Target: a density of 5.99 g/cm³ for GeO2 (rutile), within 0.02 g/cm³. I vary the biaxial strain in the (001) plane and calculate with rigid-ion Morse, using LAMMPS. Only -2, -1, 0, +1 and +2 % can be computed, so I stay with those.

First run, at 0 %: 6.16 g/cm³. I need to correct a value that is too high. Given that stretching a crystal usually lowers its density, the setting to try is +2 %. It yields 5.99 g/cm³. This is close enough to 5.99 g/cm³. The search ends after two runs.